Crystals that contain manganese and their maximum atomic spin moments: finding the one we needed

We had 10 crystals that contain manganese and wanted one with a maximum atomic spin moment of 2.46 μB, give or take 0.07 μB. Each candidate took its own PBEsol calculation in the unnamed plane-wave code, one after the other. Earlier calculations had already given us the volume per atom of all the candidates. They are listed here.

| candidate | structure | volume per atom (Å³) |
|---|---|---|
| Ba2VMnO6 | P4/mmm | 11.8 |
| MnAlBi2O6 | R3 | 11.6 |
| KNaMnF4 | I4mm | 15.2 |
| MnCo4Ni3 | P-4m2 | 10.6 |
| Mn2ZnPd | P4/mmm | 13.7 |
| Mn3Cd2Te5 | R3m | 31.9 |
| MnZnF6 | Fm-3m | 13.8 |
| TiMnCo4Sn2 | P4/nmm | 13.2 |
| MnFe2Si | Heusler | 10.5 |
| Gd2MnCoPb2 | P-4m2 | 22.6 |

Among crystals that contain manganese, earlier results showed a larger volume per atom mostly going with a larger maximum atomic spin moment, and that guided which candidate we picked.

We started with TiMnCo4Sn2, which gave 3.28 μB.

That was too high, so the next crystal had a smaller volume per atom. It was MnCo4Ni3, with 10.6 Å³, and it gave 2.68 μB.

With the result above the target, we chose MnFe2Si, which had a smaller volume per atom at 10.5 Å³, and got 2.41 μB.

That matched the target of 2.46 μB, and the search ended after three runs.